Screening of crystals that contain iron by formation energy

Target: formation energy of 0.3863 eV/atom, within 0.0600 eV/atom, among 15 crystals that contain iron. Method PBEsol, program VASP, one candidate per run.

Known mean atomic masses of the candidates:

```
candidate           mean atomic mass (u)
HfVFe2 (Heusler)                    85.3
MnFeNi3Pt3 (P4mm)                  109.0
FeCuTeSe (R3m)                      81.5
Mn3Fe3Pb2 (P-6m2)                   93.3
CaMnFeAs2 (I-4m2)                   60.1
Fe6NiAg (P-6m2)                     62.7
Fe2Se3 (R-3c)                       69.7
Ga13Fe (C2/m)                       68.7
FeNi2Pd2Pt (C2)                     96.9
Fe2SnPbO6 (P4/mmm)                  53.4
FeNiPBr (P3m1)                      56.4
FeCoNiPt (Imm2)                     92.1
Ba2FeTeO6 (Fm-3m)                   55.4
Fe3Co2Pt (P-3m1)                    80.1
TiVFe2 (P4/mmm)                     52.6
```

Previous results show that, for crystals that contain iron, the mean atomic masses and formation energies mostly rise together: a higher mean atomic mass goes with a higher formation energy. The choice was made accordingly. First run, FeCuTeSe: formation energy 0.0213 eV/atom. Below target, hence a candidate with a higher mean atomic mass: Mn3Fe3Pb2 (mean atomic mass 93.3 u) gives 0.3449 eV/atom. This matches the target within the tolerance, and the search ends with this crystal.